The lattice parameter a of Zr2HfNbO8 (R-3m) depends on the pressure. We seek the setting that gives 3.543 Å, within 0.002 Å, using calculations with PBEsol in VASP. Runs may be carried out at 0, 2.5, 5 and 7.5 GPa, and at no other settings.

The calculation at 0 GPa, our starting point, gives 3.555 Å.

We know from physics that pressure usually shortens the lattice parameters. With the present value too high, the appropriate next setting is 2.5 GPa, and the calculation there gives 3.544 Å.

This lies within the tolerance of the target, and the search ends here after two runs.